# Matching a given band gap among crystals of space group R-3m that contain sulfur

Among 9 crystals of space group R-3m that contain sulfur, the one with a band gap of 0.846 eV, within 0.050 eV, is sought. Candidates are calculated one after another with optB88-vdW, using SIESTA. Values of volume per atom from earlier calculations are available for all candidates and are given below.

| candidate | volume per atom (Å³) |
|---|---|
| RbLaS2 | 30.78 |
| LiBiS2 | 21.99 |
| Cd2SeS | 21.97 |
| Bi2SO2 | 19.74 |
| SnS2 | 23.46 |
| NaBiS2 | 24.54 |
| RbScS2 | 24.32 |
| RbLuS2 | 26.22 |
| RbYS2 | 27.24 |

Previous results for crystals of space group R-3m that contain sulfur show volume per atom and band gap rising together in most cases, those with a larger volume per atom having a larger band gap. This was used to direct the search.

The search begins with RbLaS2, which gives 2.489 eV.

Since the result is too high, SnS2 is chosen next for its smaller volume per atom of 23.46 Å³. Its calculated value is 0.879 eV.

This crystal is therefore the one sought.